Among 14 crystals of space group P1 that contain phosphorus, one is sought whose formation energy lies within 0.0300 eV/atom of -0.1791 eV/atom. Candidates are calculated one after the other, using PBE in VASP. Earlier calculations give the volume per atom of each candidate. They are listed below.

```
candidate       volume per atom (Å³)
GaInP6O18                      13.21
Ga2In2Sb2AsP                   28.74
AlGa3Sb2P6                     22.24
Bi6Sb2AsPCl2O8                 19.42
AlGaIn2As2P2                   25.01
Al4Sb2AsP                      25.95
Li2AsPSe4                      22.40
TaNb3P4                        15.95
Ga4Sb2AsP                      25.94
Al5GaIn6As2P10                 23.88
In4Sb2AsP                      32.07
Al2In2SbAs2P                   27.03
AlGaIn8As4P6                   26.38
Al3In3AsP5                     23.86
```

Earlier results for crystals of space group P1 that contain phosphorus show that a larger volume per atom mostly goes with a higher formation energy. This guides the choice of candidates.

Starting with GaInP6O18 gives -2.0867 eV/atom.

Too low. In4Sb2AsP is chosen next for its larger volume per atom of 32.07 Å³. The result is -0.1464 eV/atom.

Above the target. The search turns to Ga2In2Sb2AsP, whose volume per atom is 28.74 Å³, a smaller value. Its result is -0.1988 eV/atom.

This crystal is the one sought. The search ends.